# Screening crystals that contain silicon for a chosen minimum direct gap

I go through 13 crystals that contain silicon one by one, calculating the minimum direct gap with BLYP in SIESTA, until one is within 0.100 eV of 0.489 eV. Before these calculations I had relaxed all crystal structures with PBEsol.

The mean atomic mass of each candidate, known before the search:

```json
[
  {"candidate": "SiSn (R3m)", "mean atomic mass (u)": 73},
  {"candidate": "Hf3SiO8 (Pmm2)", "mean atomic mass (u)": 58},
  {"candidate": "HfSi3C4 (P3m1)", "mean atomic mass (u)": 39},
  {"candidate": "Si4PbC5 (I-4m2)", "mean atomic mass (u)": 38},
  {"candidate": "SiC (R3m)", "mean atomic mass (u)": 20},
  {"candidate": "Zr3Si3N8 (P-6)", "mean atomic mass (u)": 34},
  {"candidate": "Si3SnO8 (Pmmm)", "mean atomic mass (u)": 28},
  {"candidate": "SiGe (R3m)", "mean atomic mass (u)": 50},
  {"candidate": "ZrSiC2 (P6_3mc)", "mean atomic mass (u)": 36},
  {"candidate": "TiSi3C4 (P3m1)", "mean atomic mass (u)": 23},
  {"candidate": "Si2GeSnO8 (Imm2)", "mean atomic mass (u)": 31},
  {"candidate": "TiNiSi (half-Heusler)", "mean atomic mass (u)": 45},
  {"candidate": "Si6GeSn (Pm)", "mean atomic mass (u)": 45}
]
```

In earlier results for crystals that contain silicon, mean atomic masses and minimum direct gaps mostly move in opposite directions, a higher mean atomic mass with a smaller minimum direct gap. That guides which candidate I try.

Run 1 is ZrSiC2, giving 0.964 eV. Since the value is too high, I pick Si6GeSn, whose mean atomic mass is higher at 45 u. Result: 0.474 eV. This crystal meets the target of 0.489 eV, and the search is over.